**Choosing the biaxial strain in its plane that gives BiSb3Se6 (single layer) a wanted electron affinity**

The task is to find the biaxial strain in its plane that gives BiSb3Se6 (single layer) an electron affinity of 4.917 eV. The result may differ from the target by 0.020 eV. Each run uses HSE06@PBE in GPAW 26.7.0. The structures used here were not relaxed with the same method. Their relaxation had been done with PBEsol. The only settings that can be computed are 0, +0.75, +1.5 and +2.25 %.

A first calculation at 0 % yields 4.680 eV.
The first run was made at a setting at one end of the range, and its value was too low, so only settings on one side remain. The next run therefore uses +1.5 %, which gives 4.911 eV.
The result falls inside the tolerance. The search is complete.